Among 11 films with (110) faces that contain ruthenium, we look for one whose work function is 4.29 eV, to within 0.02 eV. Each candidate is calculated separately with PBE, using VASP. The table below summarizes the mean nearest-neighbour distance of each candidate, taken from earlier calculations.

```json
[
  {"candidate": "AlRu(110)", "crystal structure": "CsCl type", "film": "10.6 Å", "mean nearest-neighbour distance (Å)": 2.5889},
  {"candidate": "Mn2RuSi(110)", "crystal structure": "F-43m", "film": "4.1 Å", "mean nearest-neighbour distance (Å)": 2.4938},
  {"candidate": "Hf2NiRu(110)", "crystal structure": "P4/mmm", "film": "6.8 Å", "mean nearest-neighbour distance (Å)": 2.6964},
  {"candidate": "Ni2Ru5(110)", "crystal structure": "–", "film": "9 Å, Ni at the surface", "mean nearest-neighbour distance (Å)": 2.5421},
  {"candidate": "CoRuSi2(110)", "crystal structure": "P4/mmm", "film": "6.2 Å", "mean nearest-neighbour distance (Å)": 2.3973},
  {"candidate": "Al2Ru(110)", "crystal structure": "I4/mmm", "film": "8.9 Å", "mean nearest-neighbour distance (Å)": 2.5666},
  {"candidate": "ScZrRu2(110)", "crystal structure": "–", "film": "9 Å, Zr at the surface", "mean nearest-neighbour distance (Å)": 2.7295},
  {"candidate": "TiTaRu2(110)", "crystal structure": "–", "film": "9 Å, Ru at the surface", "mean nearest-neighbour distance (Å)": 2.6321},
  {"candidate": "TiAlAgRu(110)", "crystal structure": "F-43m", "film": "6.6 Å", "mean nearest-neighbour distance (Å)": 2.6276},
  {"candidate": "HfRu(110)", "crystal structure": "CsCl type", "film": "13.8 Å", "mean nearest-neighbour distance (Å)": 2.7530},
  {"candidate": "Al2CoRu(110)", "crystal structure": "Heusler", "film": "10.4 Å", "mean nearest-neighbour distance (Å)": 2.5166}
]
```

In earlier results for films with (110) faces that contain ruthenium, crystals whose mean nearest-neighbour distance is larger mostly have a work function that is smaller. This gives us a reasonable order in which to try the candidates.

The first candidate is TiAlAgRu(110), and its work function comes out as 4.37 eV. The result is above the target. We therefore choose a candidate with a larger mean nearest-neighbour distance, namely TiTaRu2(110) at 2.6321 Å, and obtain 4.56 eV. This result for TiTaRu2(110) lies further from the target, which the rule of thumb did not predict. So the mean nearest-neighbour distance is only part of the picture, and we carry on. We are above the target, and a crystal with a larger mean nearest-neighbour distance comes next: HfRu(110), at 2.7530 Å. Its result is 4.28 eV. This crystal is the one we were looking for, so the search ends here.